Which strain along [1-100] under uniaxial stress brings the minimum direct gap of LiNbO3 (R3c) to a set value?

At which strain along [1-100] under uniaxial stress does the minimum direct gap of LiNbO3 (R3c) reach 5.59 eV, within 0.01 eV? You answer this with HSE06@PBE calculations in GPAW 26.7.0. You start from structures that were already relaxed with r2SCAN. Only the settings -3, -2, -1 and 0 % are available for runs.

Run one uses −1 % and returns 5.55 eV. The result falls short of the target. A second run at −3 % shows the direction and gives 5.50 eV.

Drawing a straight line through the last two results puts the target near +0.6 %. The run at 0 %, the nearest setting, gives 5.59 eV. That meets the target within the tolerance. The search ends here, after three runs.